Which thickness of a film with (110) faces brings the minimum direct gap of InAs (zinc blende) to 1.09 eV, give or take 0.01 eV? The calculations below, done with r2SCAN in VASP, settle it. Before these runs, all structures were relaxed with PBE. The available runs are at 6.6, 8.8, 10.9 and 13.1 Å, and computing at any other setting was not possible.

Starting at 8.8 Å, the result is 1.07 eV. That is too low, and one run doesn't show which way to go, so the second run is at 13.1 Å. It gives 0.77 eV. Wrong direction. Going to the other side, at 6.6 Å, gives 1.09 eV. With that, the target is met within tolerance and no further runs are needed.

If you want to check the numbers, every run is in the table below, in the order of the steps above.

| thickness (Å) | minimum direct gap (eV) |
|---|---|
| 8.8 | 1.07 |
| 13.1 | 0.77 |
| 6.6 | 1.09 |